Using PBEsol in Quantum ESPRESSO 7.5, the electron affinity is calculated for candidates from 11 films with (001) faces in turn until one lies within 0.1 eV of 3.0 eV.

The table lists the band gap of each candidate, taken from earlier calculations.

| candidate | crystal structure | film | band gap (eV) |
|---|---|---|---|
| ZnO(001) | rock salt | 19.2 Å | 0.826 |
| AlN(001) | rock salt | 14.2 Å | 3.434 |
| Mg4ZnO5(001) | Immm | 14.9 Å | 1.897 |
| ZnSnO3(001) | C2/m | 5.9 Å | 1.940 |
| AgAsO2(001) | C2 | 18.9 Å | 2.238 |
| Si(001) | diamond | 10.9 Å, H-capped | 1.086 |
| CdSb(001) | Pbca | 4.3 Å | 0.946 |
| BaWO4(001) | I4_1/a | 12.5 Å | 4.593 |
| TiCu4S4(001) | I-42m | 20.9 Å | 0.932 |
| ZrTiO4(001) | P2_1 | 15.3 Å | 2.424 |
| TaNO(001) | P2_1/c | 5.1 Å | 1.955 |

The candidates are films with (001) faces. For such films with (001) faces, earlier results link a larger band gap with a smaller electron affinity in most cases. The choice relies on this link.

1. BaWO4(001) is calculated first and gives 2.4 eV.
2. Since the value is below the target, a crystal with a smaller band gap is chosen next. This is AlN(001) (3.434 eV), which gives 1.4 eV.
3. For AlN(001), the result departs from the rule of thumb and moves away from the target. Factors besides band gap play a role here. The search proceeds. Since the value is below the target, a crystal with a smaller band gap is chosen next. This is AgAsO2(001) (2.238 eV), which gives 2.9 eV.

The value falls inside the tolerance. This is the crystal the search was for.